The question here concerns MoB2 (P6_3/mmc): what pressure brings its density to 7.16 g/cm³, give or take 0.02 g/cm³? Calculations with PW91, carried out in VASP 6.6.1, provide the answer. In answering it, we can draw only on calculations at 0, 4, 8 and 16 GPa, the settings at which runs are possible.

Starting at 0 GPa, we obtain 7.06 g/cm³. The result up to this point is too low. It is known that pressure raises the density, so the setting has to be shifted accordingly, and with 4 GPa the calculation gives 7.15 g/cm³. That is within the tolerance around the target of 7.16 g/cm³, which brings the search to an end.